SnO2 (rutile): adjusting the biaxial strain in the (001) plane to set the volume per atom

To find the biaxial strain in the (001) plane at which SnO2 (rutile) has a volume per atom of 11.887 Å³ (within 0.020 Å³), I ran PBEsol calculations in Quantum ESPRESSO 7.5. The set of possible settings is fixed: -3, -2, -1 and 0 %.

A first calculation at 0 % returns 12.188 Å³. So far the value is too high. The next setting follows from the fact that stretching a crystal usually gives it more volume, which points to -2 %. Its result is 11.886 Å³. This is close enough to 11.887 Å³, and the search ends after two runs.